To identify a crystal with a bulk modulus of 136 GPa (tolerance 6 GPa) among 11 crystals of space group C2/m, PET-OMat-S calculations were run in UPET 0.3.1 for one candidate at a time. Earlier calculations had given the volume per atom of every candidate. These values are collected in the following table.

```
candidate,volume per atom (Å³)
FeNi2Mo2,12.8
W3MoSi8,13.7
CrAl8Mo,15.0
Au2As2P,22.1
HfIrRu2O8,11.3
AuPd3Sn4,21.4
La4C2N5,14.6
Cd4Te2SeS,25.5
Al2NiAg,14.6
YS2,23.1
V3CrO8,10.3
```

The choice was guided by earlier results for crystals of space group C2/m, in which a larger volume per atom mostly went with a lower bulk modulus.

1. The initial candidate, CrAl8Mo, gave a bulk modulus of 110 GPa.
2. As the last result was too low, the search moved to a smaller volume per atom and took FeNi2Mo2 (12.8 Å³), giving 218 GPa.
3. The next candidate, La4C2N5, was chosen for its larger volume per atom of 14.6 Å³, because the previous value was too high. It gave 135 GPa.

This crystal was therefore the one sought, and the search ended.